Crystals that contain titanium with a given Young's modulus

The search seeks, among 10 crystals that contain titanium, one with a Young's modulus of 346 GPa to within 10 GPa, calculating each candidate in turn with PET-OMAD-S in UPET.

Earlier calculations give the following formation energies for the candidates.

| candidate | formation energy (eV/atom) |
|---|---|
| Ti4HgPbC2 (P-6m2) | -0.679 |
| TiNbAl4Cu2 (P-4m2) | -0.222 |
| TiInAu2 (Heusler) | -0.331 |
| Zr2TiN3 (P2/m) | -1.918 |
| Ti2NbN2 (R3m) | -1.533 |
| ZrHfTi2Si3Ge (Pm) | -0.849 |
| Hf5TiMo2N4 (C2) | -1.153 |
| Hf3Ti5N8 (Pmmm) | -1.928 |
| TiTaNbAl9 (Cm) | -0.381 |
| TiNbCN (P4/mmm) | -1.184 |

The choice is guided by earlier results for crystals that contain titanium, in which the Young's modulus is mostly lower where the formation energy is higher. The first calculation, of Hf5TiMo2N4, yields 240 GPa. Since the value is too low, Zr2TiN3 follows, with its lower formation energy of -1.918 eV/atom. The result is 344 GPa. This crystal is therefore the one sought, and the search ends.